The target is an effective hole mass of 0.20 mₑ, within 0.02 mₑ. There are 8 crystals of space group I4/mmm that contain bromine to choose from. Candidates are calculated one by one, using r2SCAN in VASP. Earlier calculations give the minimum direct gap of each candidate. The table lists them.

\begin{tabular}{lr}
\hline
candidate & minimum direct gap (eV) \\
\hline
CsAuBr3 & 0.7 \\
Cs2Pb2BrCl5 & 2.3 \\
Cs2SnPbBr2Cl4 & 1.4 \\
Cs2Sn2BrCl5 & 0.8 \\
Na3ScBr4F2 & 4.1 \\
Cs2CdSnBr2Cl4 & 2.7 \\
Cs2BaSnBr2Cl4 & 3.6 \\
Cs2GeSnBr2Cl4 & 0.7 \\
\hline
\end{tabular}

The choice is guided by earlier results. In crystals of space group I4/mmm that contain bromine, the minimum direct gap and the effective hole mass mostly rise together. A larger minimum direct gap points to a larger effective hole mass. The first candidate is Cs2Sn2BrCl5. Its effective hole mass comes out at 0.09 mₑ. The value falls short. So the search moves to a larger minimum direct gap. Next is Cs2SnPbBr2Cl4, with 1.4 eV. It yields 0.14 mₑ. The last two results define a straight line. That line meets the target at a minimum direct gap near 2.1 eV. So Cs2Pb2BrCl5 is next, at 2.3 eV. It yields 0.21 mₑ. That is close enough to 0.20 mₑ. So this crystal is the answer. It took three runs.